## Finding a crystal with the wanted minimum direct gap among crystals that contain silicon

I was looking for one among 12 crystals that contain silicon with a minimum direct gap of 3.974 eV, to within 0.100 eV. Each candidate was calculated in turn in CP2K using PBEsol. The crystal structures had been relaxed with r2SCAN before these calculations.

I already had the mean atomic mass for all candidates:

```
candidate   structure  mean atomic mass (u)
SiGe3O8          P2/m                  31.2
SiGeO4             P2                  27.5
SnSiO4             Cc                  35.1
SnSiO4            I-4                  35.1
SiGe            P-3m1                  50.4
SiGeO4           P321                  27.5
Sc3Si2N3O4      I-4m2                  24.8
SiC          wurtzite                  20.0
ZnCdSiGeO6         R3                  37.4
Zr3Si3N8           C2                  33.6
Si3SnO8          P3m1                  27.6
Si2CO6           C222                  18.2
```

Earlier results for crystals that contain silicon showed that those with a higher mean atomic mass mostly had a smaller minimum direct gap, so I used that to guide the choice. I started with Sc3Si2N3O4, which gave 2.196 eV. That was too low, so I took a crystal with a lower mean atomic mass next: Si2CO6, with a mean atomic mass of 18.2 u. It gave 6.050 eV. The last two points, on a straight line, pointed to a mean atomic mass of about 21.8 u. Among the remaining crystals, SiC with 20.0 u was closest. It gave 3.949 eV. With this crystal inside the tolerance, the search was complete after three runs.